This page tracks a search: what pressure brings the volume per atom of In3Ag2Au3Pd4 (P-3m1) to 16.63 Å³, to within 0.07 Å³? The calculations use PET-OMat-S in UPET. The workflow accepts only 0, 3, 6, 9 and 12 GPa as settings, so the answer has to come from this list.

We begin with 0 GPa, which gives 17.77 Å³.

With the value too high, we turn to 3 GPa, because pressure lowers the volume per atom. This run gives 17.33 Å³.

A straight line through the last two points meets the target at roughly 7.8 GPa. At 9 GPa, the nearest setting, we get 16.63 Å³.

The result falls within the tolerance, and we stop after three runs.